The aim is the biaxial strain in the (0001) plane that brings the volume per atom of In5Cl9 (R-3c) to 26.55 Å³, within 0.10 Å³. Calculations with PET-OMAD-S in UPET 0.3.1 answer this. Computations were restricted to -2.4, -1.2, 0, +1.2 and +2.4 %.

We start at +1.2 %, which gives 27.51 Å³. 0 % is chosen next because the value is too high and stretching a crystal usually gives it more volume. It gives 26.96 Å³. From a straight line through the last two results, the target lies at about −0.9 %. We run at −1.2 %, the nearest setting available, and obtain 26.54 Å³. The result matches the target of 26.55 Å³ within tolerance, and no further runs are needed.